## Search for the share of Nb replaced by Ta that gives Rb2KNb3O9 (P3m1) the wanted elastic constant C33

At which share of Nb replaced by Ta does the elastic constant C33 of Rb2KNb3O9 (P3m1) reach 263.4 GPa, within 3.0 GPa? This was determined with PBEsol calculations in the unnamed plane-wave code. Runs are restricted to 0, 33.3, 66.7 and 100 %.

At 0 %, the initial value is 218.8 GPa. The first run was made at one end of the available range, and its result was too low. Only settings on one side of it therefore remain, and the next run uses 66.7 %, which gives 261.4 GPa. This lies within the tolerance, so the search ends here.